# Screening crystals that contain antimony for a target band gap

SCAN calculations in GPAW 26.7.0, one candidate at a time, are used to find which of 10 crystals that contain antimony reaches a band gap of 1.031 eV within 0.040 eV. Before these calculations, each structure was relaxed with PBE. Known values of mean atomic mass for all candidates are given below.

<table>
<tr><th>candidate</th><th>mean atomic mass (u)</th></tr>
<tr><td>Al2Ga4SbAs2P3 (Cm)</td><td>58.1</td></tr>
<tr><td>Ga2SbAs (P-4m2)</td><td>84.0</td></tr>
<tr><td>GaSb (Immm)</td><td>95.7</td></tr>
<tr><td>Al2GaSb2P (P3m1)</td><td>66.4</td></tr>
<tr><td>AlGaIn3Sb5 (Cm)</td><td>105.0</td></tr>
<tr><td>Al4SbAsP2 (Cm)</td><td>45.8</td></tr>
<tr><td>GaInSbP (R3m)</td><td>84.3</td></tr>
<tr><td>KAg2SbS4 (I-42m)</td><td>63.1</td></tr>
<tr><td>Al4Sb3As (P3m1)</td><td>68.5</td></tr>
<tr><td>AlGaSbAs (R3m)</td><td>73.3</td></tr>
</table>

Earlier results show that crystals that contain antimony with a higher mean atomic mass mostly have a smaller band gap. The selection follows this trend.

AlGaIn3Sb5 is tried first, with a band gap of 0.000 eV.

To raise the result, the next candidate has a lower mean atomic mass: KAg2SbS4 at 63.1 u, yielding 0.734 eV.

Joining the last two results by a straight line gives a mean atomic mass of about 46.1 u for the target. Al4SbAsP2, with 45.8 u, is nearest and gives 1.056 eV.

This is the crystal sought, found after three runs.